Among 9 crystals that contain sulfur, one with a minimum direct gap of 0.541 eV, within 0.080 eV, is sought. Calculations use PW91 in GPAW, one candidate per run. The crystal structures were relaxed beforehand with a different method, r2SCAN.

The candidates and their known mean atomic mass values are as follows.

| candidate | mean atomic mass (u) |
|---|---|
| ZrHf2SnS8 (I-42m) | 68.6 |
| ZnAg2GeS4 (I-42m) | 60.2 |
| Zn2SeS (P3m1) | 60.4 |
| MgZnCd4S6 (P3m1) | 61.0 |
| Sn6Pb2Te2Se5S (Pm) | 113.0 |
| TlBiS2 (R-3m) | 119.4 |
| Pb2SO5 (C2/m) | 65.8 |
| CdHgS2 (Pmn2_1) | 94.3 |
| CaMg2CdS4 (Cm) | 41.2 |

The choice of candidate follows a trend seen in earlier results for crystals that contain sulfur. There, a higher mean atomic mass mostly comes with a smaller minimum direct gap. First run: Sn6Pb2Te2Se5S, giving 0.956 eV. The last value is too high. Moving to a higher mean atomic mass, the next candidate is TlBiS2, with 119.4 u. It gives 0.524 eV. This crystal is the one sought. The search is complete.